## Tuning the mean nearest-neighbour distance of Zr2HfTaSi4 (Pmmm) by varying the pressure

The task is to find the pressure that gives Zr2HfTaSi4 (Pmmm) a mean nearest-neighbour distance of 2.662 Å within 0.001 Å. Each run is a PBE calculation in CP2K 2026.2. We can run the calculations at 0, 1.5, 3 and 4.5 GPa and at no other setting.

At 0 GPa, the first calculation gives 2.677 Å.
So far the value is too high. The next setting follows from the fact that pressure usually brings the atoms closer together, which points to 1.5 GPa. Its result is 2.671 Å.
The direction was right, but the step was too small. Going further to 4.5 GPa gives 2.660 Å.
The target lies between the results at 1.5 GPa and 4.5 GPa, so the next run is at 3 GPa, between the two. It gives 2.665 Å.
Settings 3 GPa and 4.5 GPa are neighbours, and their results enclose 2.662 Å. Neither is close enough. The nearest result is 2.660 Å, from 4.5 GPa. Drawing a straight line between the two, the target would be reached near 3.9 GPa.

Here are all the runs described above, in the order they were made:

| pressure (GPa) | mean nearest-neighbour distance (Å) |
|---|---|
| 0 | 2.677 |
| 1.5 | 2.671 |
| 4.5 | 2.660 |
| 3 | 2.665 |